Here the task was to find, among 9 crystals that contain selenium, a crystal with a band gap of 2.141 eV (tolerance 0.080 eV). We worked through them one by one with LDA calculations in Quantum ESPRESSO. Before any of this, the crystal structures had been relaxed with PBEsol. The table below gave the mean atomic mass of each candidate, known before the search started.

| candidate | mean atomic mass (u) |
|---|---|
| SrMgSe2 (R-3m) | 67.47 |
| Hg4Se3S (P-43m) | 133.92 |
| LiSiBSe4 (I-4) | 51.67 |
| Cd5TeSe2S2 (I-4m2) | 91.17 |
| PdPtSe4 (P2_1/c) | 102.90 |
| Ca3SeS2 (P-6m2) | 43.89 |
| LiScSeS (P-6m2) | 40.73 |
| BaHg2Si2Se7 (Pc) | 95.62 |
| TaInSe2 (P-6m2) | 113.43 |

We relied on a trend from earlier results for crystals that contain selenium: a higher mean atomic mass mostly came with a smaller band gap.

1. Our first calculation was for Hg4Se3S and gave a band gap of 0.000 eV.
2. The value was too low. Next came SrMgSe2, a crystal with a lower mean atomic mass (67.47 u), and it gave 2.121 eV.

So this crystal was the one, and the search ended.